The aim is to find, among 13 crystals of space group Cmmm that contain molybdenum, one with a Debye temperature of 317.4 K, within 10.0 K. Candidates are calculated one by one with PET-OMAD-S in UPET 0.3.1. The table below lists the mean atomic mass already known for each candidate.

```json
[
  {"candidate": "WMo2O9", "mean atomic mass (u)": 43.3},
  {"candidate": "AgMo", "mean atomic mass (u)": 101.9},
  {"candidate": "WMoSi4", "mean atomic mass (u)": 65.4},
  {"candidate": "NbMo", "mean atomic mass (u)": 94.4},
  {"candidate": "TaNbMo2", "mean atomic mass (u)": 116.4},
  {"candidate": "W2MoS9", "mean atomic mass (u)": 62.7},
  {"candidate": "W2MoSe9", "mean atomic mass (u)": 97.9},
  {"candidate": "WMoSi2Ge2", "mean atomic mass (u)": 80.2},
  {"candidate": "WMo", "mean atomic mass (u)": 139.9},
  {"candidate": "VMo", "mean atomic mass (u)": 73.4},
  {"candidate": "W2MoS3O6", "mean atomic mass (u)": 54.7},
  {"candidate": "W2MoO9", "mean atomic mass (u)": 50.6},
  {"candidate": "NbMo3", "mean atomic mass (u)": 95.2}
]
```

Earlier results for crystals of space group Cmmm that contain molybdenum show that those with a higher mean atomic mass mostly have a lower Debye temperature. This guides the choice. The search starts with VMo, which gives 370.7 K. The value is above the target, so WMoSi2Ge2 comes next. Its mean atomic mass, 80.2 u, is higher, and its result is 538.2 K. Contrary to the rule of thumb, WMoSi2Ge2 is further from the target than the previous candidate. The mean atomic mass is not the only factor. To bring the value down, TaNbMo2 is taken next, with a higher mean atomic mass of 116.4 u. It gives 297.9 K. To bring the value up, AgMo is taken next, with a lower mean atomic mass of 101.9 u. It gives 313.6 K. This is the crystal sought, and the search ends.